The question for TiB (Pnma) is at which strain along [010] under uniaxial stress its mean nearest-neighbour distance reaches 2.0760 Å, within 0.0008 Å. We answer it with r2SCAN calculations in VASP 6.6.1. The calculations can only be run at the following settings: -1.5, -1, -0.5 and 0 %.

The search begins at 0 %, where the value is 2.0813 Å.

As stretching a crystal usually moves its atoms apart, and the present value is too high, the search moves towards -1 %. With this setting we obtain 2.0710 Å.

A straight line through the last two runs reaches the target at about -0.51 %. The nearest setting available is -0.5 %, which gives 2.0761 Å.

The result therefore meets the target of 2.0760 Å within the tolerance, and we end the search.